In this exercise, the strain along [001] under uniaxial stress is varied until the mean nearest-neighbour distance of SiC (zinc blende) lies within 0.0007 Å of 1.8685 Å. The mean nearest-neighbour distance is calculated with LDA in CP2K. Keep in mind that calculations are possible at -2.4, -1.2, 0, +1.2 and +2.4 % only.

Starting at 0 %, the result is 1.8704 Å. So far the result is too high, and it is known that stretching a crystal usually moves its atoms apart. The search therefore continues with −2.4 % and obtains 1.8636 Å. From a linear estimate based on the last two runs, the target lies near −0.7 %. The closest setting we can use is −1.2 %, giving 1.8668 Å. In the end, neither −1.2 % nor 0 % gives a result within the tolerance, although 1.8685 Å lies between their results and the two settings are neighbours. The closer one is −1.2 %, at 1.8668 Å. A straight line through both results hits the target near −0.6 %.